Which of 13 crystals of space group P-31m has an elastic constant C33 of 42.02 GPa, within 10.00 GPa? The elastic constant C33 was calculated with PET-OMat-S in UPET 0.3.1, one candidate at a time. Previous calculations already provide the volume per atom for all candidates. They are collected in the table.

```
candidate  volume per atom (Å³)
Pd2Pt7                     15.5
SrNi2O6                    12.6
In2MoO6                    12.2
SrPd2O6                    14.3
Ti2N                       12.3
Ni2Cu7                     11.5
PbAs2O6                    13.3
TiW5N6                     10.1
CdSn2Cl6                   29.2
SrAs2O6                    13.0
SrPt2O6                    14.6
La2MoO6                    14.9
Nb6CN2                     14.0
```

Earlier results for crystals of space group P-31m show that those with a larger volume per atom mostly have a lower elastic constant C33. This guides the choice of the next candidate.

The first candidate is SrNi2O6, whose elastic constant C33 comes out at 134.67 GPa.

The result lies above the target. We therefore moved to a larger volume per atom and tried La2MoO6 (14.9 Å³), which gives 172.67 GPa.

Here La2MoO6 moved the result away from the target, against expectation from the rule of thumb. The volume per atom alone does not settle it, and we go on. Since the value is too high, the next candidate should have a larger volume per atom. That is Pd2Pt7, at 15.5 Å³, and it yields 306.51 GPa.

Contrary to the rule of thumb, Pd2Pt7 took the value further from the target. The volume per atom is evidently not the only factor, so the search carries on. Since the value is too high, the next candidate should have a larger volume per atom. That is CdSn2Cl6, at 29.2 Å³, and it yields 38.90 GPa.

That matches the target of 42.02 GPa, and the search ends with this crystal.